This record asks which of 14 crystals of space group P-4m2 that contain nitrogen has a minimum optical phonon frequency of 100.16 cm⁻¹, to within 7.00 cm⁻¹. The minimum optical phonon frequency is calculated for one candidate at a time with PBEsol in VASP.

Each candidate's mean atomic mass, known in advance, is as follows.

```
candidate  mean atomic mass (u)
KYMgN2                     36.1
Pt2NCl                    109.9
In2SbN                     91.4
NaHfCuN2                   58.6
Al2PN                      24.7
In2PN                      68.7
B2PN                       16.7
AlB2N3                     15.1
Sc2AlInN4                  36.0
HfTiN2F2                   48.7
Ga2PN                      46.1
Ni2NCl                     41.7
ScBN2                      20.9
Pt2BrN                    121.0
```

Earlier work on crystals of space group P-4m2 that contain nitrogen suggests that their mean atomic masses and minimum optical phonon frequencies mostly move in opposite directions, a higher mean atomic mass going with a lower minimum optical phonon frequency. That guided the selection here.

HfTiN2F2 is calculated first and gives 22.24 cm⁻¹. With the result too low, the next choice is Al2PN, which has a lower mean atomic mass (24.7 u). The calculation gives 210.12 cm⁻¹. Taking the last two results as points on a straight line places the target at a mean atomic mass near 38.7 u. With 36.1 u, KYMgN2 is the nearest remaining candidate. It gives 44.42 cm⁻¹. On a linear estimate the target corresponds to a mean atomic mass of about 32.3 u. Among those left, Sc2AlInN4 lies closest with 36.0 u. Its result is 101.63 cm⁻¹. That matches 100.16 cm⁻¹ closely enough, so the search stops after four runs.